Among 8 crystals that contain phosphorus, we looked for a refractive index of 2.635 to within 0.030, calculating one candidate at a time with PBEsol in the unnamed plane-wave code.

Values of minimum direct gap for all candidates were available from earlier calculations:

<table>
<tr><th>candidate</th><th>minimum direct gap (eV)</th></tr>
<tr><td>MgCdGe2P4 (I-4)</td><td>1.32</td></tr>
<tr><td>SiBPN4 (R3)</td><td>4.55</td></tr>
<tr><td>MgCdSi2P4 (I-4)</td><td>1.33</td></tr>
<tr><td>B6PN5 (P31m)</td><td>3.40</td></tr>
<tr><td>AlGa2AsP2 (C222_1)</td><td>1.36</td></tr>
<tr><td>AlP (wurtzite)</td><td>2.33</td></tr>
<tr><td>KMgP (P4/nmm)</td><td>1.79</td></tr>
<tr><td>AlB5As2P4 (Cm)</td><td>1.33</td></tr>
</table>

We used a trend from earlier results for crystals that contain phosphorus: those with a larger minimum direct gap mostly have a lower refractive index. For SiBPN4, the first candidate, the result was 1.950. Since the result was too low, we chose B6PN5, with a smaller minimum direct gap (3.40 eV). Its result was 2.383. The result fell short of the target, so we went to AlP, whose minimum direct gap of 2.33 eV is smaller. It gave 2.897. After three runs, the search was stopped. The earlier results and the search rule pointed to a minimum direct gap between 2.33 eV and 3.40 eV for a target of 2.635. No untried candidate lay in that interval, and the nearest value found was 2.383, for B6PN5.